# Tuning the volume per atom of GaIn4Sb2P3 (R3m) through the biaxial strain in the (11-20) plane

Using SevenNet with SevenNet-0, we search for the biaxial strain in the (11-20) plane at which the volume per atom of GaIn4Sb2P3 (R3m) equals 27.93 Å³ to within 0.05 Å³. We are restricted here to a fixed set of settings, namely -4.5, -3, -1.5 and 0 %.

The first run, at −3 %, gives 28.29 Å³.

The result is too high. Physics helps with the next choice here: stretching a crystal usually gives it more volume. Following this, we move to −4.5 %, which gives 27.95 Å³. Since this falls within the tolerance, the search ends after two runs.